## Searching crystals that contain niobium for a chosen Debye temperature

We ask which of 13 crystals that contain niobium has a Debye temperature of 371.0 K, within 20.0 K. The Debye temperature is calculated with PBEsol in VASP, one candidate at a time. The following table gives the mean atomic mass, already available for all candidates.

```
candidate,mean atomic mass (u)
TaNbW2 (P4mm),160
NbMo2Si6 (C222),50
ScNbC2 (R-3m),40
NbO2 (rutile),42
LiNbO3 (cubic perovskite),30
Nb6BiSb (Pm-3),111
NbAl3 (I4/mmm),43
NbWC2 (P4/mmm),75
TaNbN2 (P-3m1),75
Nb2Cr2CN (P4mm),53
TaNbC2 (R-3m),74
NbW3 (P4/mmm),161
NbW2 (cubic Laves),154
```

Earlier results give a useful pointer here: among crystals that contain niobium, those with a higher mean atomic mass tend, in most cases, to have a lower Debye temperature.

1. We begin with NbWC2, for which the calculation gives 629.3 K.
2. Since the value is too high, we move to a crystal with a higher mean atomic mass, namely NbW2 at 154 u. Its result is 298.3 K.
3. Since the value is too low, we move to a crystal with a lower mean atomic mass, namely Nb6BiSb at 111 u. Its result is 360.5 K.

The search thus ends with this crystal, which matches the target of 371.0 K within the tolerance. In total it took three runs.